Search over biaxial strain in the (10-10) plane for a specified band gap of MgZnO2 (P3m1)

We require the biaxial strain in the (10-10) plane that brings the band gap of MgZnO2 (P3m1) to 2.41 eV (tolerance 0.01 eV). Runs were made with SIESTA 5.4.2 at the PBEsol level. Structural relaxation was carried out separately, with r2SCAN, prior to these calculations. The settings that can be calculated are -3, -2, -1 and 0 %. Values in between cannot be run.

The initial run was made at 0 % and gave 2.36 eV. Because the first setting was at the edge of the range and its value was too low, the remaining settings all lie in one direction. -2 % follows and returns 2.46 eV.

On a linear estimate the target lies at roughly -1.0 %, so the next run was at -1 %. It gives 2.41 eV. This is within tolerance of the target, so the search ends after three runs.

The runs described above are listed below in the order in which they were carried out.

| strain (%) | band gap (eV) |
|---|---|
| 0 | 2.36 |
| -2 | 2.46 |
| -1 | 2.41 |